# On the biaxial strain in the (0001) plane required for a target strain normal to the plane in Ga2AsN (P3m1)

At which biaxial strain in the (0001) plane the strain normal to the plane of Ga2AsN (P3m1) reaches -1.2 %, within 0.1 %, is determined below by a series of PET-MAD-S 1.6 calculations in UPET. The available runs are restricted to the settings -2.4, -1.2, +1.2 and +2.4 %.

The initial run is made at -2.4 % and gives 1.4 %. The last value was too high. Because a crystal that is stretched in a plane usually gets thinner across it, the search continued at +1.2 %, where the value is -0.6 %. From the last two runs, a linear estimate puts the target at approximately +2.3 %. The next run is therefore at +2.4 %, the nearest setting available, and gives -1.2 %. The result agrees with the target of -1.2 % within the tolerance, so no further run is needed.